### Crystals that contain zinc: locating a target Debye temperature

Problem: find one of 12 crystals that contain zinc with a Debye temperature of 286.19 K, allowing 10.00 K. Calculations use HSE06 in the unnamed plane-wave code, one candidate at a time. Earlier calculations give the following values of mean nearest-neighbour distance for the candidates.

```
candidate    structure  mean nearest-neighbour distance (Å)
ZnSiP2           P-4m2                               2.2967
ZnAl2Te4         P-42m                               2.6444
HfZn3Ga3          R-3m                               2.7733
Zn3GaN4          P-43m                               1.9426
Zn3Si2GeP6          C2                               2.3005
Y3Zn2Cu         P4/mmm                               3.0627
MnZnF6           Fm-3m                               1.8260
ZnGeP2           P-4m2                               2.3535
SrZnCuGe2        I-4m2                               2.6914
Zn2CdCo6Si3       Cmmm                               2.3698
Y3Zn2Au         P4/mmm                               3.0887
HfZn3Al3          R-3m                               2.7976
```

In earlier results for crystals that contain zinc, crystals with a larger mean nearest-neighbour distance mostly have a lower Debye temperature. This rule, which applies to crystals that contain zinc, directs the search.

A first calculation, for Zn3GaN4, yields a Debye temperature of 372.48 K. The result exceeds the target. We therefore choose Zn3Si2GeP6, whose mean nearest-neighbour distance is larger (2.3005 Å), and obtain 481.74 K. The rule of thumb fails for Zn3Si2GeP6: its result is further from the target. The mean nearest-neighbour distance does not account for everything, so the search goes on. Since the result is above the target, I picked Y3Zn2Au, with a larger mean nearest-neighbour distance of 3.0887 Å, and got 266.93 K. A straight line through the last two results puts the target at a mean nearest-neighbour distance of about 3.0180 Å. Of the remaining candidates, Y3Zn2Cu comes nearest (3.0627 Å). It gives 287.55 K. The search therefore ends with this crystal.